At which biaxial strain in the (110) plane does the density of Ga2BiAs (P-4m2) come to 6.50 g/cm³, within 0.01 g/cm³? We answer this with AM05 calculations in SIESTA 5.4.2. Calculations are available only at -2.25, -1.5, -0.75 and 0 %.

A first run at -1.5 % returns 6.45 g/cm³. The value so far is too low. Since stretching a crystal usually lowers its density, the next run used -2.25 %, which gave 6.50 g/cm³. The target of 6.50 g/cm³ is thus met within the tolerance, and the search stops here.